# Memo: electronic permittivity requirement and candidate selection among crystals of four elements

To find which of 12 crystals of four elements reaches an electronic permittivity of 4.292 (within 0.060), candidates were run one by one with HLE16 in VASP 6.6.1. Before these calculations, all structures were relaxed using r2SCAN.

The table below lists the minimum direct gap of each candidate, taken from earlier calculations.

```
candidate    structure  minimum direct gap (eV)
Sc2TiSnO7           Cm                     4.04
LiGaSeS     I2_12_12_1                     3.38
Ba2ZnWO6         Fm-3m                     3.05
YAl2Ga3N6        P-4m2                     2.62
Mg2GaAuS4        I-42m                     2.75
Sr2ZnWO6          I4/m                     3.17
Al6SbAsP4         C222                     2.15
Zn3CdSeS3         P3m1                     2.79
ScAl2Ga3N6       P-4m2                     3.22
Al2Ga3InN6       P-4m2                     2.21
Sc2SiSnO7           Cm                     4.53
Sc2GeSnO7           Cm                     4.31
```

Earlier results for crystals of four elements show that those with a larger minimum direct gap mostly have a lower electronic permittivity. This guides the choice of candidates.

Starting with Al6SbAsP4 gives an electronic permittivity of 7.351.

The value is above target. A larger minimum direct gap should help, so Sc2SiSnO7 (minimum direct gap 4.53 eV) was run next and gives 3.403.

Drawing a straight line through the last two points places the target near a minimum direct gap of 3.99 eV. Sc2TiSnO7 (4.04 eV) is nearest among those left and gives 3.916.

With the result too low, the search moves to ScAl2Ga3N6, whose minimum direct gap is 3.22 eV, a smaller value. It yields 4.961.

Too high. Moving to a larger minimum direct gap, the next candidate is LiGaSeS (3.38 eV), which gives 4.270.

The crystal meets the requirement, so no further candidates are checked. Total: five runs.